Selecting among crystals of space group P-3m1 by elastic constant C12

Which of 15 crystals of space group P-3m1 has an elastic constant C12 of 42.7 GPa, within 4.0 GPa? To answer this, the elastic constant C12 is calculated with SevenNet-l3i5+D3(BJ) in SevenNet for one candidate after another. The table below lists the mean nearest-neighbour distance of every candidate, taken from earlier calculations.

```
candidate  mean nearest-neighbour distance (Å)
Mg3Sb2                                   2.858
ZnAl2SnO6                                1.900
CaMg2Sb2                                 2.909
LuScF6                                   2.145
YScF6                                    2.169
Al2Cd2Se5                                2.502
ScGa2InO6                                1.989
CeCuSnH                                  2.174
Mg2GeO4                                  1.859
ZrTiS4                                   2.491
Zn2Al2Se5                                2.443
ScAl2InO6                                1.929
AlGaCu2O4                                1.886
CeCuSiH                                  2.115
CeCuGeH                                  2.132
```

Earlier results for crystals of space group P-3m1 show that those with a larger mean nearest-neighbour distance mostly have a lower elastic constant C12. This guides the choice of candidates.

We start with CeCuSiH, which gives 92.2 GPa.

Since the value is too high, the next choice is Al2Cd2Se5, with a larger mean nearest-neighbour distance of 2.502 Å. The result is 38.1 GPa.

From the last two results, a straight line reaches the target at a mean nearest-neighbour distance of roughly 2.469 Å. The remaining candidate closest to this is ZrTiS4, at 2.491 Å, and it gives 30.1 GPa.

With ZrTiS4, the value moved away from the target despite the rule of thumb, so the mean nearest-neighbour distance is not the whole story. The search carries on from here. Since the value is too low, the next choice is CeCuSnH, with a smaller mean nearest-neighbour distance of 2.174 Å. The result is 74.9 GPa.

A straight line through the last two results puts the target at a mean nearest-neighbour distance of about 2.402 Å. Of the candidates left, Zn2Al2Se5 comes nearest, at 2.443 Å, and it gives 40.1 GPa.

That value is close enough to 42.7 GPa, so this crystal is the one sought, found after five runs.